# Choosing biaxial strain in the (0001) plane to set the in-plane stress of GaInS3 (R3c)

I search for the biaxial strain in the (0001) plane that brings the in-plane stress of GaInS3 (R3c) to 3.3 GPa ± 0.4 GPa, calculating with SevenNet-l3i5+D3(BJ) in SevenNet. Available settings: -3, -1.5, +1.5 and +3 %. Calculations at other settings are not possible.

Starting at +1.5 %, I get 2.4 GPa. So far the result is too low. Because more stretching needs more tensile stress, the next run used +3 %. It gives 4.6 GPa. I stop here without a hit. The target, 3.3 GPa, falls between the results for the adjacent settings +1.5 % and +3 %, and neither result is close enough. I record +1.5 % as the closest, with 2.4 GPa, and a linear estimate of about +2.1 % for the point where 3.3 GPa would be reached.